Using VASP at the PBE level, we search for the pressure at which ZnPbTe2 (I4/mcm) attains a mean nearest-neighbour distance of 2.874 Å, to within 0.005 Å. The search is restricted to the discrete settings 0, 2, 4 and 8 GPa.

Starting at 0 GPa, we obtain 2.904 Å. The present value is too high. Because pressure usually brings the atoms closer together, the appropriate next setting is 2 GPa, and this yields 2.875 Å. This value meets the target within the tolerance, and no further calculations are required.